The question is which biaxial strain in the (0001) plane gives MnCd4S5 (R3m) a density of 4.86 g/cm³, within 0.01 g/cm³. It is answered by calculations with LDA, carried out in VASP. Calculations are available only at the following settings: -3, -2, -1 and 0 %.

A first calculation at 0 % gives 4.75 g/cm³. The next run uses -1 % and gives 4.79 g/cm³. This choice follows from the value so far being too low, since stretching a crystal usually lowers its density.

The last two runs, joined by a straight line, point to about -2.8 %. The nearest setting that can be used is -3 %, giving 4.90 g/cm³. Drawing a straight line through the last two results gives about -2.3 % for the target. The run is made at -2 %, the nearest available setting, and yields 4.85 g/cm³. This is within the tolerance, and the search ends after four runs.

All of the runs mentioned so far are collected below, in the sequence in which they were made.

```
strain (%)  density (g/cm³)
0                      4.75
-1                     4.79
-3                     4.90
-2                     4.85
```